# Finding the pressure that gives AlIr (CsCl type) a chosen lattice parameter a

For AlIr (CsCl type), the aim is a lattice parameter a of 2.9828 Å, within 0.0030 Å. The pressure is varied, and each setting is calculated with MACE-MPA-0 in MACE 0.3.16. Calculations are available only at 0, 4, 8, 12 and 16 GPa.

The initial run is made at 0 GPa and gives 3.0097 Å. The value so far is too high. It is known that pressure usually shortens the lattice parameters. The next run therefore uses 4 GPa, which gives 2.9953 Å.

Fitting a straight line through the last two runs suggests about 7.5 GPa. At 8 GPa, the nearest available setting, the value is 2.9821 Å. With this value the target is reached within the tolerance. The search is complete.